**Target Debye temperature among crystals that contain beryllium**

This search goes through 12 crystals that contain beryllium to find a Debye temperature of 350 K within 10 K. The calculations use r2SCAN in VASP 6.6.1, one candidate at a time.

Previous calculations give the volume per atom of all candidates. They are shown in the following table.

| candidate | volume per atom (Å³) |
|---|---|
| MgBe3Te4 (P-43m) | 25.4 |
| Be2SiGeAs3P (P1) | 18.8 |
| Be2SiSnSb4 (I-4) | 26.5 |
| Mg3Be2Se4S (I-4m2) | 21.6 |
| Be2SiGeAsP3 (P1) | 17.6 |
| MgBeHg2Te4 (P3m1) | 31.9 |
| Be3HgSeS3 (P3m1) | 17.6 |
| Be2SiSnAs4 (I-4) | 20.6 |
| Be2SiSnSb2As2 (P1) | 23.4 |
| BeTe (wurtzite) | 22.7 |
| Be2C (antifluorite) | 6.8 |
| Be2SiGeAs2P2 (P1) | 18.2 |

For crystals that contain beryllium, earlier results link the volume per atom to the Debye temperature. Those with a larger volume per atom mostly have a lower Debye temperature. The search makes use of this trend. The first candidate is Be2C, with a Debye temperature of 1692 K. The result is above the target. A larger volume per atom is chosen next: Be2SiSnSb4, with 26.5 Å³, which gives 303 K. The last two results, joined by a straight line, point to a volume per atom of about 25.8 Å³. MgBe3Te4 is nearest among those left (25.4 Å³) and gives 282 K. The result for MgBe3Te4 moved away from the target, against the rule of thumb. The volume per atom is therefore not all that counts. Since the value is too low, Be2SiSnSb2As2 is taken next for its smaller volume per atom of 23.4 Å³. The result is 347 K. At 347 K, Be2SiSnSb2As2 meets the target of 350 K, after four runs.